## Matching a wanted density within a set of crystals that contain mercury

Among 9 crystals that contain mercury, we look for one with a density of 6.193 g/cm³, to within 0.100 g/cm³. Each candidate is calculated in turn with PBE, using the unnamed plane-wave code. Each candidate's mean atomic mass is known in advance. Here they are.

```
candidate             mean atomic mass (u)
Rb2Tl4HgSn (I-42m)                     163
NaCa3Hg (Pm-3m)                         69
Cd2HgS3 (C2)                            87
Cd2HgS3 (I-4m2)                         87
Zn5Be2CdHg4Te12 (P1)                   116
Hg2O (antifluorite)                    139
Cd3HgS4 (I-42m)                         83
HgSb2 (I4/mmm)                         148
HgSi4 (Im-3m)                           63
```

Earlier results for crystals that contain mercury show that those with a higher mean atomic mass mostly have a higher density, and this guides the choice.

1. The search begins with HgSb2, whose density turns out to be 6.669 g/cm³.
2. Too high. The next candidate, Zn5Be2CdHg4Te12, has a lower mean atomic mass of 116 u and gives 6.252 g/cm³.

The value for Zn5Be2CdHg4Te12, 6.252 g/cm³, meets the target of 6.193 g/cm³, and we needed two runs in total.